Among 13 crystals that contain sulfur, one with a degree of spin polarisation near the Fermi level of 27.1 %, within 3.0 %, is to be found. Candidates are calculated one at a time with PBE in SIESTA. Listed below is the mean atomic mass of each candidate, known beforehand.

```
candidate  structure  mean atomic mass (u)
FeCo2S4         C2/m                  43.1
CaFeSO          Cmcm                  36.0
Sr2IrS2O2     I4/mmm                  66.2
LaVSO2        P4/mmm                  50.8
HfMoS4         P-4m2                  67.1
LaFeSO2       P4/mmm                  51.8
BaVSO2          Pmm2                  50.5
La2CoNiS6        R-3                  58.8
MnCu2SnS4      I-42m                  53.6
Nb2FeCoS2         Pm                  60.8
CaFeSO          Pmmm                  36.0
MnSnS3            R3                  54.0
Sr2RuS2O2     I4/mmm                  53.2
```

The choice was guided by earlier results for crystals that contain sulfur: where the mean atomic mass is higher, the degree of spin polarisation near the Fermi level is mostly lower.

For CaFeSO (Cmcm), taken first, the degree of spin polarisation near the Fermi level is 96.5 %. The value lies above the target. A higher mean atomic mass is therefore sought, and Nb2FeCoS2, at 60.8 u, gives 15.5 %. From a straight line through the two latest results, a mean atomic mass of about 57.2 u is expected to meet the target. La2CoNiS6, with 58.8 u, is nearest among the remaining ones. Result: 25.1 %. The target of 27.1 % is met by this crystal. The search is complete after three runs.